The aim is to find the pressure at which the minimum direct gap of InAgO2 (R-3m) reaches 1.38 eV, within 0.01 eV. Calculations with revTPSS in VASP 6.6.1 answer this. The crystal structures were relaxed beforehand with PBEsol. Runs were possible only at the settings 0, 5, 10 and 20 GPa.

A first calculation at 0 GPa returns 1.09 eV. Since the first setting lies at one end of the range, a result that is too low leaves only one side open. The search moves to 5 GPa. This run gives 1.19 eV. A straight line through the last two runs reaches the target at about 14.5 GPa. The nearest available setting is 10 GPa. It gives 1.27 eV. Fitting a straight line to the last two runs points to about 16.9 GPa. We take 20 GPa as the nearest option. The result is 1.38 eV. The tolerance is met, and the search stops after four runs.